Setting the Poisson's ratio of LaSO (Cmce) through the choice of share of S replaced by Se

The aim is the share of S replaced by Se that brings the Poisson's ratio of LaSO (Cmce) to 0.3189, within 0.0008. Calculations with SevenNet-l3i5 in SevenNet answer this. Calculations are available only at 25, 50, 75 and 100 %.

We start at 100 %, which gives 0.3094. The first run, at the limit of the available settings, gave too low a value. Only the settings on one side are left, and 50 % is tried next: 0.3174. The step was in the right direction but too short. Going further, to 25 %, gives 0.3212. Neither 25 % nor 50 %, which are neighbours among the available settings, gives a result within tolerance, although the target 0.3189 lies between their results. Of the two, 50 % is closer, with 0.3174. A linear estimate places the target at about 40 %.

Below, each run is listed in the order in which it was carried out.

```json
[
  {"share replaced (%)": 100, "Poisson's ratio": 0.3094},
  {"share replaced (%)": 50, "Poisson's ratio": 0.3174},
  {"share replaced (%)": 25, "Poisson's ratio": 0.3212}
]
```